### Determination of the biaxial strain in the (0001) plane at which Zr2HfNb2N5 (R3m) attains a prescribed in-plane stress

The biaxial strain in the (0001) plane at which the in-plane stress of Zr2HfNb2N5 (R3m) attains -3.58 GPa, to within 0.70 GPa, is to be determined. For this purpose, calculations are carried out with r2SCAN using the unnamed code. The settings open to calculation are restricted to -1.6, -0.8, +0.8 and +1.6 %.

The first run, at +1.6 %, gives 6.09 GPa.

The value obtained so far is too high. Since more stretching needs more tensile stress, the next run is made at -0.8 %, which gives -3.64 GPa. This value lies within the tolerance of the target, so the search is concluded after two runs.